## Finding the strain along [0001] under uniaxial stress that gives AlCo2Ag2As (P3m1) a chosen density

We want the strain along [0001] under uniaxial stress that brings the density of AlCo2Ag2As (P3m1) to 7.833 g/cm³. A deviation of up to 0.008 g/cm³ is accepted. The runs use PET-OMat-S, in UPET. We can only run the calculations at 0, +1.5, +3 and +4.5 %.

A first calculation at +4.5 % gives 7.721 g/cm³. The current value is too low. It is known that stretching a crystal usually lowers its density. This points towards +3 %, which gives 7.774 g/cm³. A linear estimate from the last two points puts the target near +1.3 %. We run at +1.5 %, the closest setting on offer, and get 7.827 g/cm³. That lies within the tolerance. The search is complete after three runs.

The following table gathers the runs just described. The order is that in which they were made.

\begin{tabular}{lr}
\hline
strain (\%) & density (g/cm³) \\
\hline
4.5 & 7.721 \\
3 & 7.774 \\
1.5 & 7.827 \\
\hline
\end{tabular}